## Finding the isotropic strain that gives GaSb (zinc blende) the wanted volume per atom

For GaSb (zinc blende), I want to know at which isotropic strain the volume per atom equals 28.9 Å³ to within 0.3 Å³. I run the unnamed code with r2SCAN at a series of settings to find out. I have set up calculations at -5.43, -4.05, -2.96, -2.08, -1.57, 0, +0.79 and +0.85 % only. Settings between these values are not possible.

I started at +0.85 %, which gives 29.6 Å³. The value so far was too high. Since a stretched lattice has more volume per atom, I moved to +0.79 %, on the side this points to, and obtained 29.5 Å³. The change was in the right direction but too small. At 0 %, further along, the result is 28.8 Å³. This is within the tolerance, so I stopped the search after three runs. The runs, interpolated, give about +0.1129 % as the setting for exactly 28.9 Å³.